### The uniaxial stress of MnFeGe2 (P2_1) as a function of strain along [100] under uniaxial stress, with a search for a target value

At which strain along [100] under uniaxial stress does the uniaxial stress of MnFeGe2 (P2_1) reach -1.3 GPa, within 0.3 GPa? I answer this with PET-OMat-S calculations in UPET. I can give results for -1.6, -0.8, +0.8 and +1.6 % only, since these are the settings at which runs are possible.

I start at +0.8 %, which gives 1.3 GPa. The value so far is too high. Since more stretching needs more tensile stress, I moved to -1.6 %, which gave -2.9 GPa.

From a straight line through the last two points, the target should lie at about -0.69 %. The closest setting I can use is -0.8 %, and it gives -1.4 GPa. It meets the target of -1.3 GPa within the tolerance, so I made no further runs.